### Screening crystals that contain sulfur for a target band gap

The aim is to find which of 10 crystals that contain sulfur has a band gap of 0.308 eV, to within 0.030 eV. The band gap is calculated for one candidate at a time with PBE+D3 in GPAW. These calculations start from structures that had already been relaxed with r2SCAN+D3(BJ). The table below gives the known mean atomic mass of every candidate.

```
candidate	structure	mean atomic mass (u)
GaIn3Se3S	Pm	85
SnS2	P6_3mc	61
Ga8Te3Se3S2	Pm	78
Al8Te3Se3S2	Pm	56
GaInSeS	R3m	74
In6Te2Se3S	Cm	101
Al6Te2Se3S	Cm	57
GaIn3Te2S2	P3m1	92
Ga2SeS	P6_3mc	63
In8Te3Se3S2	Pm	100
```

Among crystals that contain sulfur, a higher mean atomic mass has mostly gone with a smaller band gap in earlier results. The search uses this to pick the next candidate. The first calculation, for GaIn3Se3S, gives a band gap of 0.557 eV. The value is above the target. The next candidate has a higher mean atomic mass: In8Te3Se3S2, at 100 u, which gives 0.323 eV. This is the crystal that matches 0.308 eV, so the search finishes here.